**The biaxial strain in the (010) plane at which HfSn3O8 (Pmmm) reaches the wanted band gap**

The aim was a band gap of 1.170 eV for HfSn3O8 (Pmmm), within 0.030 eV, by adjusting the biaxial strain in the (010) plane. All runs were PBEsol calculations in GPAW 26.7.0. The calculations can only be run at 0, +1.5, +3 and +4.5 %.

To begin with I did a run at 0 % and got 1.621 eV. The first run used a setting at one end of the range, and its result was too high. That leaves only the settings on one side, so I tried +3 % next, which gave 1.156 eV.

This meets the target of 1.170 eV. The answer is therefore +3 %, with 1.156 eV, found in two runs. Exactly 1.170 eV would, by interpolation between the runs, correspond to about +2.91 %.